One of 13 crystals of space group Pm-3m is wanted whose volume per atom is 56.34 Å³ within 2.00 Å³. The volume per atom comes from PBEsol runs in the unnamed plane-wave code, one crystal per run. The mean atomic mass of each candidate, known beforehand, is listed below.

```json
[
  {"candidate": "PdCu3N", "mean atomic mass (u)": 62.21},
  {"candidate": "Cs3AuS", "mean atomic mass (u)": 125.55},
  {"candidate": "Ba", "mean atomic mass (u)": 137.33},
  {"candidate": "ZnCo3C", "mean atomic mass (u)": 50.84},
  {"candidate": "Mo", "mean atomic mass (u)": 95.95},
  {"candidate": "P", "mean atomic mass (u)": 30.97},
  {"candidate": "Ca3SnO", "mean atomic mass (u)": 50.99},
  {"candidate": "Rh", "mean atomic mass (u)": 102.91},
  {"candidate": "Mn3SnC", "mean atomic mass (u)": 59.11},
  {"candidate": "Ti3AlN", "mean atomic mass (u)": 36.92},
  {"candidate": "Cr", "mean atomic mass (u)": 52.00},
  {"candidate": "CaB6", "mean atomic mass (u)": 14.99},
  {"candidate": "Ca3GeO", "mean atomic mass (u)": 41.77}
]
```

In earlier results for crystals of space group Pm-3m, mean atomic masses and volumes per atom mostly rise together: a higher mean atomic mass, a larger volume per atom. The selection follows this trend. Mo comes first and gives 16.96 Å³. Since that is too low, Ba, with a higher mean atomic mass of 137.33 u, is next. Result: 55.41 Å³. The crystal fits the target 56.34 Å³. The search is finished.